Target volume per atom of Ge (diamond): scan over strain along [111] under uniaxial stress

This search looked for the strain along [111] under uniaxial stress at which Ge (diamond) had a volume per atom of 23.23 Å³, within 0.02 Å³. All runs used PBEsol in GPAW. Only the settings 0, +0.75, +1.5 and +2.25 % were accessible to the calculations.

A first run was made at 0 %. It gave 23.00 Å³. The value at that point was too low. Since stretching a crystal usually gives it more volume, the next run used +0.75 %, which gave 23.12 Å³. From the last two runs, a linear estimate placed the target near +1.44 %. We used the closest available setting, +1.5 %, and obtained 23.24 Å³. This met the requirement, and no further runs were made.